# Finding the biaxial strain in the (001) plane at which SrSnO3 (I4/mcm) reaches a target minimum direct gap

The minimum direct gap of SrSnO3 (I4/mcm) is to be brought to 1.595 eV, within 0.050 eV, by choosing the biaxial strain in the (001) plane. The calculations use VASP 6.6.1 with PBEsol. Calculations can be done at -3, -1.5, 0, +1.5 and +3 % and at no other setting.

Starting at 0 %, the result is 1.843 eV. The value is too high. Since a single run does not show the direction, a second one follows at -1.5 % and gives 2.090 eV.

A straight line through the last two runs reaches the target at about +1.5 %. The nearest setting available is +1.5 %, which gives 1.602 eV. This is within the tolerance, and the search ends.